Screening crystals that contain aluminium for a target effective hole mass

Which of 11 crystals that contain aluminium has an effective hole mass of 0.255 mₑ, within 0.050 mₑ? We calculate the effective hole mass for one candidate at a time with r2SCAN in the unnamed code. For each candidate, the minimum direct gap is known from earlier calculations. The table shows these values.

```
candidate   structure  minimum direct gap (eV)
GaAlSb2          P3m1                      0.6
Lu2ScAlO6        C2/m                      4.5
Sc2AlGaN4         I-4                      3.3
ZrAl2PbO6         R32                      3.1
ScAlGa2O6        C2/m                      2.5
AlGaInSb3          Cm                      0.7
BaZrAl2O6         R32                      3.6
Al6Sb3As2P         Cm                      1.1
GaAlP2           P3m1                      2.0
AlIn2AsP2          Cm                      1.4
CaZrAl2O6         R32                      4.3
```

Among crystals that contain aluminium, a larger minimum direct gap mostly goes with a larger effective hole mass. Earlier results show this, and the search uses it.

The first candidate is BaZrAl2O6. Its effective hole mass comes out as 1.052 mₑ.

Above the target, so we move to a smaller minimum direct gap. ScAlGa2O6 has 2.5 eV and gives 1.197 mₑ.

ScAlGa2O6 goes the wrong way. The minimum direct gap alone does not decide the result. We continue. Since the value is too high, I choose a crystal with a smaller minimum direct gap, namely GaAlSb2 at 0.6 eV. Its result is 0.142 mₑ.

By a straight line through the last two points, the target lies at a minimum direct gap near 0.8 eV. We pick AlGaInSb3, with 0.7 eV. It gives 0.107 mₑ.

The result for AlGaInSb3 moved away from the target, against the rule of thumb. So minimum direct gap is not all that counts. The search goes on. Since the value fell short of the target, the next candidate was Al6Sb3As2P, with a larger minimum direct gap of 1.1 eV. Its result was 0.254 mₑ.

The search is complete. This is the crystal it was looking for.